### A target band gap among crystals of space group C2/m

Which of 8 crystals of space group C2/m has a band gap of 1.4 eV, within 0.1 eV? Candidates are calculated one at a time, using HSE06 in VASP. All crystal structures come from an earlier relaxation with r2SCAN+D3(BJ). The mean atomic mass of all candidates is already at hand:

| candidate | mean atomic mass (u) |
|---|---|
| BiSbTe2Se | 133.0 |
| Sb2S3 | 67.9 |
| Pt3SnTe8 | 143.7 |
| WMoTeSe3 | 107.4 |
| Bi4Sb2Te9 | 148.5 |
| Pt3SnS8 | 80.0 |
| Sc6Te7Se2 | 88.1 |
| Pt3SnSe8 | 111.3 |

Earlier results for crystals of space group C2/m show a trend. Those with a higher mean atomic mass mostly have a smaller band gap. This guides the choice.

First up: Pt3SnSe8, with a calculated band gap of 0.6 eV. Too low. Sb2S3, with a lower mean atomic mass of 67.9 u, comes next. It yields 1.7 eV. Fitting a straight line to the last two points gives a mean atomic mass of about 79.7 u. Pt3SnS8, at 80.0 u, is the nearest match left. It yields 1.7 eV. The result exceeds the target. So the search moves to a higher mean atomic mass, picking Sc6Te7Se2 (88.1 u). The result is 1.4 eV. This is the crystal sought. The search ends after four runs.